This section searches for the strain along [001] under uniaxial stress at which CoNi3Si2Ge2 (P4mm) has a volume per atom of 11.91 Å³, within 0.01 Å³. The runs use PBEsol in VASP. The data set covers -1.6, -0.8, 0, +0.8 and +1.6 % and no intermediate settings.

First, at 0 %: 11.94 Å³. So far the result is too high, and stretching a crystal usually gives it more volume. This points to -0.8 % as the next setting. It gives 11.90 Å³. With the target of 11.91 Å³ met within the tolerance, the search ends.